A wanted formation energy within a set of crystals of space group P2_1/c

Among 13 crystals of space group P2_1/c, we look for a formation energy of −1.21 eV/atom, within 0.10 eV/atom. The formation energy of each candidate is calculated in turn, with PBEsol in VASP 6.6.1.

The following table gives the volume per atom for each candidate, as obtained in earlier calculations.

```
candidate  volume per atom (Å³)
ZrSe2                    22.716
SrBiO3                   15.401
Bi2O3                    16.222
BaLa2ZrO6                16.779
HgPtO2                   14.876
BaPSe3                   27.804
TaVO4                    10.901
WTeO6                    12.438
YScTi2O6                 11.508
BiAsO4                   13.429
NaAuCl4                  25.217
PtSeS                    21.566
RbCOF3                   15.563
```

Among crystals of space group P2_1/c, a larger volume per atom has mostly gone with a higher formation energy in earlier results. This tells us where to look first.

1. The first candidate is YScTi2O6, and its formation energy comes out as −3.15 eV/atom.
2. That is too low, so we turn to a crystal with a larger volume per atom: ZrSe2, with 22.716 Å³. It gives −1.28 eV/atom.

This crystal meets the target of −1.21 eV/atom within the tolerance, so it is the one we were looking for. The search took two runs.